## A crystal with a prescribed band gap from among crystals that contain zinc

Which of 15 crystals that contain zinc reaches a band gap of 1.573 eV, within 0.090 eV? To answer this, I computed the band gap of one candidate at a time with r2SCAN in VASP. Before these calculations, I had relaxed all structures with PBE.

The candidates and their known mean atomic masses are shown in the table below.

```
candidate    structure  mean atomic mass (u)
MgZn2O3           Imm2                  33.8
Zn4PbS5          I-4m2                  62.9
Zn4CdS5            R3m                  53.4
ZnAl2Se4          Aem2                  62.2
YNbZnNi             Pm                  76.5
ZnCdO2              Cm                  52.4
Zn2PdPt         P4/mmm                 108.1
ZnHgSe2           P3m1                 106.0
ScZn2CuSe4       I-42m                  69.4
Zn4Sb2S         P4/mmm                  76.7
ZrTi2Zn2Sn2       Fmmm                  79.3
ZnSiO3             R-3                  28.3
LaZnSbO         P4/nmm                  85.5
MgZnCd4O6           Cm                  52.9
ZnCdSn2O6           R3                  51.1
```

The choice of candidates was guided by earlier results for crystals that contain zinc, in which a higher mean atomic mass was mostly accompanied by a smaller band gap. I started the search with Zn4CdS5, whose band gap came out as 2.006 eV. Since the result is above the target, the next candidate was Zn4PbS5, with a higher mean atomic mass of 62.9 u. This gave 1.510 eV. This crystal is therefore the one I was looking for.